Searching among films that contain titanium for a chosen density of states near the Fermi level

A density of states near the Fermi level of 1.87 states/eV per atom, within 0.06 states/eV per atom, is the target. The 13 candidates are films that contain titanium, and each is calculated individually with PBE in GPAW. For each candidate, the mean nearest-neighbour distance is available from earlier calculations. The table that follows gives these values.

```
candidate,crystal structure,film,mean nearest-neighbour distance (Å)
TiTa2C3(001),Immm,18.8 Å,2.1817
Ti3CN2(10-10),P-3m1,7.9 Å,1.9892
Ti4PdSi(11-20),P-6m2,4.5 Å,2.6102
TiTaO4(100),I-4m2,5.9 Å,1.9180
Ti2AlAs(100),Imm2,3.4 Å,2.5806
TiWSi2(010),P-6m2,8.9 Å,2.5405
TiBe3B2(111),–,"11 Å, Ti at the surface",2.0116
Ti2Ni(111),antifluorite,10.1 Å,2.5158
TiN(001),rock salt,10.6 Å,2.0824
TiNbGe4(110),F222,8.7 Å,2.6083
TiSiGe(001),P2/c,12.1 Å,2.5520
Ti4GaSi2Ge(010),–,"10 Å, Ge at the surface",2.5335
TiAl4Cu(100),P4/nmm,6.1 Å,2.5320
```

For films that contain titanium, earlier results link mean nearest-neighbour distance and density of states near the Fermi level. Those with a larger mean nearest-neighbour distance mostly have a higher density of states near the Fermi level. This relation guides the choice.

The first calculation is for Ti3CN2(10-10). It yields a density of states near the Fermi level of 0.42 states/eV per atom. Being below the target, this calls for a candidate with a larger mean nearest-neighbour distance. TiNbGe4(110), at 2.6083 Å, gives 0.73 states/eV per atom. A result that is too low calls for a larger mean nearest-neighbour distance. The candidate Ti4PdSi(11-20) has 2.6102 Å. It yields 1.89 states/eV per atom. This value is within the tolerance. The search thus ends after three runs with this crystal.